The search covers 11 crystals that contain gallium and stops at one whose effective hole mass is 0.213 mₑ, within 0.030 mₑ. Calculations use r2SCAN+D3(BJ) in the unnamed plane-wave code, one candidate per run. For each candidate, the minimum direct gap is already known from earlier calculations:

| candidate | structure | minimum direct gap (eV) |
|---|---|---|
| AlGa2In3N6 | Cm | 1.095 |
| YScGaN3 | P3m1 | 2.185 |
| ScGaAu2S4 | P-3m1 | 1.278 |
| AlGa2In3Sb6 | Cm | 0.395 |
| Ga3InS4 | P3m1 | 1.796 |
| Al2GaAs2P | Cm | 1.934 |
| Sc4GaN5 | R-3m | 1.719 |
| AlGaTe2 | P3m1 | 1.533 |
| Al2GaB3N6 | P-6m2 | 2.049 |
| AlGa2BN4 | Pmm2 | 2.746 |
| Zn3GaInO6 | R3m | 1.582 |

In crystals that contain gallium, the effective hole mass is mostly larger when the minimum direct gap is larger, as earlier results show. The search uses this trend to pick candidates.

First calculated is Sc4GaN5. Its effective hole mass comes out as 0.656 mₑ.

To lower the result, the search moves to a smaller minimum direct gap, choosing AlGa2In3N6 (1.095 eV). Its result is 0.369 mₑ.

Since the value is above the target, a crystal with a smaller minimum direct gap is chosen next. This is AlGa2In3Sb6, at 0.395 eV, and it gives 0.082 mₑ.

The search ends without a match. Based on the results so far and the rule that guided the search, the wanted crystal should have a minimum direct gap between 0.395 eV and 1.095 eV, but none of the untried candidates falls in this range. The closest result came from AlGa2In3Sb6, with 0.082 mₑ.